Selecting one of the crystals of space group P6_3/mmc that contain selenium by its maximum zone-centre phonon frequency without LO shift

The task is to find, among 9 crystals of space group P6_3/mmc that contain selenium, one with a maximum zone-centre phonon frequency without LO shift of 340.8 cm⁻¹ ± 5.0 cm⁻¹. Candidates are calculated one after another with SevenNet-0 in SevenNet. The following values of volume per atom come from earlier calculations on the candidates.

```
candidate,volume per atom (Å³)
KLiSe2,28.029
Zr2SeC,16.702
PbSe,37.302
AlAuSe2,24.028
GaInSe3,25.807
ScInSe3,27.387
AlInSe3,24.995
InCuSe2,27.206
LiTaSe2,18.481
```

For crystals of space group P6_3/mmc that contain selenium, earlier results suggest that the volume per atom and the maximum zone-centre phonon frequency without LO shift mostly move in opposite directions. Candidates with a larger volume per atom are therefore expected to have a lower maximum zone-centre phonon frequency without LO shift.

Candidate 1 is KLiSe2, giving 270.2 cm⁻¹. The result lies below the target, which points to a smaller volume per atom. The next candidate is AlInSe3, with 24.995 Å³, and it gives 324.1 cm⁻¹. A linear estimate from the last two results places the target near a volume per atom of 24.055 Å³. The closest remaining candidate is AlAuSe2, with 24.028 Å³, which yields 342.7 cm⁻¹. AlAuSe2 is the crystal sought, with a value of 342.7 cm⁻¹ against a target of 340.8 cm⁻¹, found after three runs.